### Setting strain along [001] under uniaxial stress to reach a chosen static permittivity in Y2ScInN4 (C2/m)

At which strain along [001] under uniaxial stress does the static permittivity of Y2ScInN4 (C2/m) reach 53.2, within 0.8? This is determined here through PBEsol calculations in the unnamed plane-wave code. Only the settings -2.4, -1.2, 0, +1.2 and +2.4 % are accessible to the calculations.

The first run, at 0 %, gives 49.3. Being too low, the result calls for a second run to establish the direction. At +1.2 %, the value is 51.6. The straight line through the previous two results meets the target at about +2.0 %. Taking the nearest available setting, +2.4 %, the value obtained is 55.5. Between +1.2 % and +2.4 %, two neighbouring settings, the result passes through the target of 53.2. Neither setting, however, gives a value within the tolerance, so the search finds no match. The nearest value is 51.6, obtained with +1.2 %. Interpolating linearly gives an estimate of about +1.7 % for the target.